# A crystal with a set minimum direct gap, sought among crystals that contain gallium

We look among 12 crystals that contain gallium for one with a minimum direct gap of 1.0 eV, within 0.1 eV. The candidates are calculated one after the other with WC, using FLEUR MaX-R8.1. All structures had first been relaxed with PBE, and the calculations were then done on them. The mean atomic mass is already known for every candidate and is listed in the table below.

| candidate | structure | mean atomic mass (u) |
|---|---|---|
| CaGaSiH | P3m1 | 34.72 |
| SrGaSiH | P3m1 | 46.61 |
| ScAlGaInO6 | Cm | 35.25 |
| GaAlAs2 | R3m | 61.64 |
| AlGaCu2O4 | P-3m1 | 35.97 |
| CaGaSnH | P3m1 | 57.38 |
| SrGaSnH | P3m1 | 69.27 |
| CaGaGeH | P3m1 | 45.86 |
| SrGaGeH | P3m1 | 57.75 |
| YGaN2 | P3m1 | 46.66 |
| Sc2GaN3 | P-3m1 | 33.61 |
| ScGaN2 | P3m1 | 35.67 |

Among crystals that contain gallium, a higher mean atomic mass has mostly gone together with a smaller minimum direct gap in earlier results, and this is used to choose among the candidates.

First, CaGaSiH is calculated, giving 1.2 eV.

The result is above the target. We therefore move to a higher mean atomic mass and take AlGaCu2O4 (35.97 u), which gives 1.9 eV.

Here the rule of thumb fails, as AlGaCu2O4 is further from the target. Since mean atomic mass is not all that counts, we proceed with the search. Since the value exceeds the target, the next candidate should have a higher mean atomic mass. This is YGaN2, at 46.66 u, which yields 1.0 eV.

That matches the target, 1.0 eV, and the search ends here.